Which biaxial strain in the (001) plane gives MgBe3Ge4P8 (C2) a density of 3.230 g/cm³? A deviation of up to 0.005 g/cm³ is accepted. The density is calculated with PET-OMat-S in UPET. The choice of setting is limited to -2.25, -1.5, -0.75 and 0 %.

The first setting tried is -0.75 %. It yields 3.267 g/cm³. The value so far is too high. Since stretching a crystal usually lowers its density, the next setting is 0 %. It gives 3.233 g/cm³. This meets the target, 3.230 g/cm³, within the tolerance. The search took two runs.